Our question is at what strain along [001] under uniaxial stress the volume per atom of Mg5ZnO6 (P2/m) reaches 9.636 Å³, allowing a tolerance of 0.020 Å³. To answer it, we run calculations with PBE in VASP 6.6.1. Only -3.6, -2.4, -1.2 and 0 % are available as settings for the runs, and any answer must be chosen from among them.

To get started, we calculate at −2.4 % and obtain 9.535 Å³. Since the result so far is too low and since stretching a crystal usually gives it more volume, the sensible next step is −1.2 %. Running it gives 9.607 Å³. That step helped, though not enough. Going further, to 0 %, we get 9.682 Å³. The target 9.636 Å³ lies between the results for −1.2 % and 0 %, which are neighbouring settings, yet neither result falls within the tolerance. The closer of the two is −1.2 %, with 9.607 Å³. A straight line between the two results would reach the target at about −0.7 %.

It helps to see the runs side by side, so the table that follows collects them in the order we ran them.

| strain (%) | volume per atom (Å³) |
|---|---|
| −2.4 | 9.535 |
| −1.2 | 9.607 |
| 0 | 9.682 |